**Finding a crystal with a target Fermi velocity among crystals of two elements**

Goal: find, among 9 crystals of two elements, one with a Fermi velocity of 3.35 ×10⁵ m/s (±0.06 ×10⁵ m/s). Each candidate is calculated in turn with r2SCAN in the unnamed code. Geometries come from an earlier relaxation with PBE+D3(BJ).

Known mean atomic mass of each candidate:

| candidate | mean atomic mass (u) |
|---|---|
| VS2 (R-3m) | 38 |
| NbS2 (CdI2 type) | 52 |
| TiSe2 (CdI2 type) | 69 |
| PtTe2 (CdI2 type) | 150 |
| IrS2 (CdI2 type) | 85 |
| CuBr2 (C2/m) | 74 |
| HfTe2 (CdI2 type) | 145 |
| VSe2 (CdI2 type) | 70 |
| VS2 (CdI2 type) | 38 |

The choice uses a trend from earlier results for crystals of two elements: where the mean atomic mass is higher, the Fermi velocity is mostly higher too. IrS2 goes first and gives a Fermi velocity of 4.60 ×10⁵ m/s. Above the target. A lower mean atomic mass is tried with VS2 (R-3m) (38 u), which gives 3.33 ×10⁵ m/s. So this one matches 3.35 ×10⁵ m/s, and the search ends here.